This entry records a search for the biaxial strain in the (110) plane at which NaI (rock salt) has a band gap of 6.533 eV, to within 0.010 eV. All runs use GLLB-SC in GPAW 26.7.0. Structural relaxation was carried out separately, with PBEsol, before the present calculations. The accessible settings are limited to 0, +0.8, +1.6 and +2.4 %, and the answer is therefore confined to these values.

Starting at +0.8 %, the calculation yielded 6.677 eV. The value exceeds the target, and one run alone does not indicate the direction. A second run at 0 % gave 6.750 eV. According to a linear estimate based on the last two runs, the target lies at about +2.38 %. The nearest possible setting is +2.4 %, and it gave 6.529 eV. This result falls within the accepted tolerance around the target of 6.533 eV. No further setting was tested.